Search among point defects in crystals that contain tellurium for a target defect formation energy

Search over 15 point defects in crystals that contain tellurium for a defect formation energy of 4.99 eV, within 0.20 eV. Method: r2SCAN+D3(BJ). Program: VASP 6.6.1. One candidate per run.

The table below gives the maximum shift of a host atom of every candidate. These values come from earlier calculations.

```json
[
  {"candidate": "Bi3SbTe4Se2", "crystal structure": "R3m", "defect": "Se vacancy (site 1 of 2), cell of 29 atoms", "max. shift of a host atom (Å)": 0.2},
  {"candidate": "Pt5Te2Se8", "crystal structure": "P-3m1", "defect": "Se-on-Pt antisite (site 2 of 3), cell of 45 atoms", "max. shift of a host atom (Å)": 0.1},
  {"candidate": "Sb4Te5Se", "crystal structure": "C2/m", "defect": "Sb vacancy (next to 1 Se and 5 Te), cell of 29 atoms", "max. shift of a host atom (Å)": 0.2},
  {"candidate": "W3MoTe4S4", "crystal structure": "Pm", "defect": "S vacancy (site 1 of 4), cell of 23 atoms", "max. shift of a host atom (Å)": 0.2},
  {"candidate": "Al2Te3", "crystal structure": "R3", "defect": "Te vacancy (site 3 of 4), cell of 29 atoms", "max. shift of a host atom (Å)": 0.3},
  {"candidate": "Mo4TeSeS6", "crystal structure": "Cm", "defect": "Se-on-S antisite (site 4 of 6), cell of 24 atoms", "max. shift of a host atom (Å)": 0.0},
  {"candidate": "HfTiTe2Se2", "crystal structure": "P3m1", "defect": "Hf-on-Ti antisite, cell of 24 atoms", "max. shift of a host atom (Å)": 0.1},
  {"candidate": "Sb2Te3", "crystal structure": "R-3m", "defect": "Te vacancy (6-fold site), cell of 34 atoms", "max. shift of a host atom (Å)": 0.2},
  {"candidate": "Mo2TeSeS2", "crystal structure": "P3m1", "defect": "Se-on-Mo antisite (next to 3 S and 3 Te), cell of 24 atoms", "max. shift of a host atom (Å)": 0.2},
  {"candidate": "Mo2TeSe2S", "crystal structure": "P3m1", "defect": "S vacancy, cell of 23 atoms", "max. shift of a host atom (Å)": 0.1},
  {"candidate": "NbW3Te8", "crystal structure": "Pm", "defect": "Te vacancy (site 3 of 8), cell of 23 atoms", "max. shift of a host atom (Å)": 0.2},
  {"candidate": "Ga2TeSe", "crystal structure": "P6_3mc", "defect": "Te vacancy, cell of 31 atoms", "max. shift of a host atom (Å)": 0.2},
  {"candidate": "Hf2TeSe2S", "crystal structure": "P3m1", "defect": "Hf vacancy (next to 3 Se and 3 Te), cell of 23 atoms", "max. shift of a host atom (Å)": 0.4},
  {"candidate": "Sn2TeS3", "crystal structure": "P3m1", "defect": "Te-on-Sn antisite (next to 3 S and 3 Te), cell of 24 atoms", "max. shift of a host atom (Å)": 0.1},
  {"candidate": "BiSb3Te6", "crystal structure": "R3m", "defect": "Sb vacancy (site 2 of 3), cell of 29 atoms", "max. shift of a host atom (Å)": 0.1}
]
```

Among point defects in crystals that contain tellurium, those with a larger maximum shift of a host atom mostly have a higher defect formation energy. The search uses this.

Run 1 is the Te vacancy in Al2Te3. Its defect formation energy comes out as 2.82 eV. The result is below the target. The Hf vacancy in Hf2TeSe2S has a larger maximum shift of a host atom (0.4 Å) and is tried next. It gives 5.10 eV. This is the crystal searched for. The search ends.